### The biaxial strain in the (001) plane at which ZrO2 (P4_2/nmc) reaches a target volume per atom

Using PBEsol in Quantum ESPRESSO, we look for the biaxial strain in the (001) plane at which the volume per atom of ZrO2 (P4_2/nmc) comes to 11.651 Å³, with a tolerance of 0.030 Å³. Our runs are limited to the settings 0, +1, +2 and +3 %.

The first run, at 0 %, gives 11.091 Å³. The current value is too low, and stretching a crystal usually gives it more volume. The next setting is therefore +1 %. It returns 11.270 Å³. A linear estimate from the last two points puts the target at about +3.1 %. The closest setting available is +3 %, and it yields 11.643 Å³. The search stops here, with three runs in total, because this value matches 11.651 Å³ closely enough.

Here are all the runs described above, listed from first to last:

```
strain (%),volume per atom (Å³)
0,11.091
1,11.270
3,11.643
```